The mean nearest-neighbour distance of Mn2CoNi (Pmmm) depends on the pressure. We look for the setting that gives 2.480 Å, within 0.003 Å. Each run uses MEAM in LAMMPS 22 Jul 2025. The runs exist for 0, 4, 8 and 12 GPa, and for no other settings.

The search starts at 12 GPa, with a result of 2.474 Å. Here pressure usually brings the atoms closer together. Our result is too low, so 8 GPa is the sensible next step. It yields 2.491 Å. We find no suitable setting. The target of 2.480 Å falls between the results for the neighbouring settings 8 GPa and 12 GPa. Both lie outside the tolerance. Of the two, 12 GPa comes closest with 2.474 Å. Interpolating in a straight line, we estimate the target at about 10.6 GPa.